For AlInAsP (Pmm2), a minimum direct gap of 1.126 eV is wanted, with a tolerance of 0.020 eV. The pressure is changed from run to run, and the minimum direct gap is calculated each time with PBEsol in PySCF 2.15.1. For this question, the settings at which runs can be carried out are 0, 1.5, 3 and 6 GPa, and no others.

First, the calculation is run at 0 GPa, giving 1.010 eV.
The search was started at an extreme setting, and the result came out too low. Only one direction is left open. With 3 GPa, the next run yields 1.231 eV.
The next setting is found with a straight line through the last two runs, which meets the target at about 1.6 GPa. At 1.5 GPa, the nearest setting available, a value of 1.128 eV is obtained.
The required accuracy has been reached, and the search is finished with three runs.